There are 10 crystals that contain oxygen to choose from. We want one with a density of 6.012 g/cm³, give or take 0.200 g/cm³. Each candidate is calculated in turn with r2SCAN in VASP. Here are the candidates with their mean atomic mass, which is already known.

| candidate | structure | mean atomic mass (u) |
|---|---|---|
| Mg4ZnSnO6 | P-3m1 | 31.44 |
| GaAg3O3 | R32 | 63.05 |
| KSrZrNbO6 | P4/nmm | 40.68 |
| Sn3PbO8 | Immm | 57.61 |
| ZrHf3O8 | P-4m2 | 62.89 |
| Ta2Zn4O9 | P-3c1 | 51.16 |
| ScTaO4 | P2_1 | 48.32 |
| Nb2O5 | Pbam | 37.97 |
| K3Nb3B2O12 | P-62m | 30.48 |
| BaHgO2 | R-3m | 92.48 |

The choice follows a trend seen in earlier results for crystals that contain oxygen. In these crystals, the density mostly rises with the mean atomic mass. A higher mean atomic mass usually means a higher density.

First up is Nb2O5, with a density of 3.679 g/cm³. To bring the value up, we need a higher mean atomic mass. ZrHf3O8 has 62.89 u and gives 9.471 g/cm³. A linear estimate puts the ideal mean atomic mass at about 48.01 u. Among those left, ScTaO4 is nearest with 48.32 u. It gives 7.329 g/cm³. A linear estimate points to a mean atomic mass near 39.36 u. The nearest remaining candidate is KSrZrNbO6, with 40.68 u. Its result is 4.966 g/cm³. The search ends here without a match. Going by the results so far and the rule behind the search, the wanted crystal should have a mean atomic mass between 40.68 u and 48.32 u. None of the untried candidates falls in that range. The closest result came from KSrZrNbO6, at 4.966 g/cm³.